Among 8 crystals with the zinc-blende structure, the workflow seeks one with a lattice parameter a within 0.100 Å of 6.732 Å, calculating the lattice parameter a with LDA in VASP for one candidate at a time.

Known mean atomic mass for all candidates:

```
candidate  mean atomic mass (u)
AlN                       20.49
LaTe                     133.25
GaN                       41.87
GaF                       44.36
BN                        12.41
SiI                       77.49
BP                        20.89
YSb                      105.33
```

The choice is guided by earlier results for crystals with the zinc-blende structure: a higher mean atomic mass there mostly comes with a larger lattice parameter a. BP comes first and gives 4.490 Å. This is too low, so the next candidate has a higher mean atomic mass: YSb, with 105.33 u. It gives 6.799 Å. The crystal therefore meets the target 6.732 Å, which completes the search.